# Finding the biaxial strain in the (100) plane that gives WMo3N4 (C2/m) a target density

For WMo3N4 (C2/m), we look for the biaxial strain in the (100) plane that gives a density of 11.309 g/cm³ within 0.040 g/cm³, using PBEsol calculations in VASP. The setup permits runs at -2.4, -1.2, 0, +1.2 and +2.4 %. No intermediate or further settings enter the calculation.

At 0 %, the first calculation yields 11.127 g/cm³. The current value is too low. Since stretching a crystal usually lowers its density, the search moves to -2.4 %, which gives 11.506 g/cm³. A straight line through the last two runs reaches the target at about -1.2 %. The nearest available setting is -1.2 %, and it gives 11.317 g/cm³. That meets the tolerance, so no further run is needed.